**CsCu2Cl3 (Cmcm): finding the biaxial strain in the (001) plane that gives a chosen volume per atom**

The question here is at which biaxial strain in the (001) plane the volume per atom of CsCu2Cl3 (Cmcm) reaches 25.78 Å³, within 0.04 Å³. We answer it with PET-OMat-S+D3(BJ) calculations in UPET. The calculations are restricted to the following settings: -0.8, 0, +0.8 and +1.6 %.

At 0 %, the starting point, the result is 25.25 Å³.

Because stretching a crystal usually gives it more volume, a result that is too low tells us which side of the range to try next. We therefore choose +0.8 % and obtain 25.54 Å³.

From a straight line through the latest two values, the target falls at roughly +1.46 %. Running the nearest setting, +1.6 %, gives 25.80 Å³.

This is within the tolerance, and the search ends with three runs in total.